Using Quantum ESPRESSO with PBEsol, I searched for the share of S replaced by Se at which the Debye temperature of SrS (rock salt) comes to 265.32 K, within 3.00 K. The runs are limited to the following settings: 0, 25, 50, 75 and 100 %.

Run 1 at 75 % comes out at 281.40 K. The value is above the target, but one run says nothing about the slope. A second run at 100 % gives 267.17 K. Good enough. The search ends here, after two runs in total.